We want to find the strain along [110] under uniaxial stress at which SnO2 (rutile) has a minimum direct gap of 4.285 eV, to within 0.008 eV. The calculations use HISS in the unnamed plane-wave code. Keep in mind that the runs are limited to -0.8, 0, +0.8 and +1.6 %.

At 0 %, the first result is 4.389 eV. This lies above the target. To see which way the value moves, we run at -0.8 % as well and get 4.444 eV. A straight line through the last two runs reaches the target at about +1.51 %. The nearest available setting is +1.6 %, and it gives 4.281 eV. That meets the target, so we stop after three runs.